We have 16 crystals that contain vanadium. We look for one with a mean nearest-neighbour distance of 2.90 Å, within 0.03 Å. Each candidate is calculated separately with PBEsol, using VASP.

We start from the mean atomic mass, which is known for all candidates:

| candidate | structure | mean atomic mass (u) |
|---|---|---|
| ZrV2Co2 | I4/mmm | 62 |
| VMnB2O6 | R-3 | 22 |
| Ti2V2WC5 | R-3m | 44 |
| VAlC2 | R-3m | 25 |
| CeVO3 | cubic perovskite | 48 |
| NbV3O8 | C2/m | 31 |
| VTe2 | CdI2 type | 102 |
| Sr2VFeO6 | P4/mmm | 38 |
| HfTi2VO8 | Imm2 | 38 |
| VMnBiAs | P3m1 | 97 |
| Sc2TaVO8 | I-4 | 37 |
| ScVH2 | Pmmm | 24 |
| Nb2VCN2 | C2 | 46 |
| LuVCd | Fmm2 | 113 |
| NbVSn2O8 | Immm | 42 |
| Sr2VNiO6 | P4/mmm | 38 |

What do earlier results tell us? For crystals that contain vanadium, the mean nearest-neighbour distance is mostly larger when the mean atomic mass is higher. We pick candidates with this in mind. The search begins with HfTi2VO8, which gives 1.94 Å. The value falls short of the target. Next is LuVCd, with a higher mean atomic mass, namely 113 u. The calculation gives 2.90 Å. The search ends here, since this crystal is the one we looked for.